A value of the thickness of a film with (110) faces is sought for which AlCo (CsCl type) has a density of states near the Fermi level of 0.610 states/eV per atom, within 0.020 states/eV per atom. The density of states near the Fermi level is calculated with PBEsol using GPAW 26.7.0. Calculations are available only at the settings 6, 8, 10 and 12 Å.

At 6 Å, a value of 0.892 states/eV per atom is obtained. At the outermost setting used in the first run, the value came out too high, which leaves only the settings on one side. Of these, 8 Å is taken next and gives 0.736 states/eV per atom.

The result moved toward the target without reaching it. Continuing to 12 Å gives 0.518 states/eV per atom. The target lies between the results at 8 Å and 12 Å, so 10 Å is tried next. It gives 0.605 states/eV per atom. With 0.605 states/eV per atom at 10 Å, the result lies within the tolerance, and the search ends after four runs.